# Finding the pressure that gives Rb2Se (antifluorite) the wanted density

To find the pressure that gives Rb2Se (antifluorite) a density of 3.66 g/cm³ (within 0.03 g/cm³), I ran VASP 6.6.1 with PBEsol at several settings. The calculations can only be done at 0, 1, 2 and 4 GPa, so those are the values to pick from.

At 0 GPa, the result was 3.30 g/cm³. So far the value is too low. Since pressure raises the density, the next setting should be 2 GPa. It gives 3.65 g/cm³. This lies within the tolerance of the target. The search took two runs.